Calculations with LAK, run in VASP 6.6.1, are used here to find which of 14 crystals that contain tantalum has a mean nearest-neighbour distance of 2.770 Å, within a tolerance of 0.020 Å, testing one candidate at a time. We already know the mean atomic mass of all candidates. The table lists it.

```
candidate                 mean atomic mass (u)
TaRuW2 (F-43m)                           162.4
TaMo3N4 (P-3m1)                           65.6
TaAl3 (Cmmm)                              65.5
TaNb3CN3 (Pmm2)                           64.2
Ta2NbSb (Ama2)                           144.1
Ta7Ir (Pm-3)                             182.4
Ta2Si3Ge (Amm2)                           86.5
TaW (P4/nmm)                             182.4
TaNbC2 (P4/mmm)                           74.5
Ta2InC (P6_3/mmc)                        122.2
TiTaNbN3 (Imm2)                           60.6
KTaO3 (cubic perovskite)                  53.6
Zr3TaSi2Ge2 (Pm)                          82.0
TaWMoAs3 (R3)                            114.3
```

For crystals that contain tantalum, earlier results suggest a useful rule: where the mean atomic mass is higher, the mean nearest-neighbour distance is mostly larger too. This helps decide which candidate to try. First in line is TaW, with a result of 2.806 Å. Too high, so we move to a lower mean atomic mass. The choice is TaRuW2, whose mean atomic mass is 162.4 u, and its result is 2.764 Å. With this, the target of 2.770 Å is met within the tolerance, and the search among the crystals is over.